## The volume per atom of crystals of space group Pc: a search for a target value

The question is this. Which of 17 crystals of space group Pc has a volume per atom of 15.8 Å³, within 0.8 Å³? The volume per atom is calculated for one candidate at a time, with SevenNet-0 in SevenNet 0.13.0.

Below, the candidates appear with their known mean atomic mass.

\begin{tabular}{lr}
\hline
candidate & mean atomic mass (u) \\
\hline
ZrTiO4 & 33.85 \\
ZrVSe4 & 76.34 \\
TaNbN2 & 75.47 \\
TaNbP2 & 83.95 \\
Na2AlGaO4 & 25.84 \\
Cd2SiSnN4 & 53.46 \\
LuTaO4 & 69.99 \\
Li2Ga2S3O & 33.19 \\
Li2Ga2SO3 & 29.17 \\
TiVO4 & 27.13 \\
Li2MgSnSe4 & 59.10 \\
HfCd2SiN4 & 60.93 \\
SnSeS & 76.58 \\
HfTiSe4 & 90.37 \\
ZrHfSe4 & 97.60 \\
Mg2SiGeN4 & 25.67 \\
In4Sb2AsP & 101.09 \\
\hline
\end{tabular}

Earlier results suggest a rule that holds for crystals of space group Pc. Where the mean atomic mass is higher, the volume per atom is mostly larger as well. We follow this rule in choosing candidates.

The search starts with HfCd2SiN4, which gives 14.1 Å³.

The value is too low. A higher mean atomic mass is called for, so LuTaO4 comes next (69.99 u). The result is 12.3 Å³.

The result for LuTaO4 moved away from the target, against the rule of thumb. The mean atomic mass is not all that counts. The search continues. Since the value fell short of the target, the next candidate was chosen with a higher mean atomic mass. The calculation for TaNbP2 (83.95 u) yielded 16.0 Å³.

With this result the target is met. The search ends here.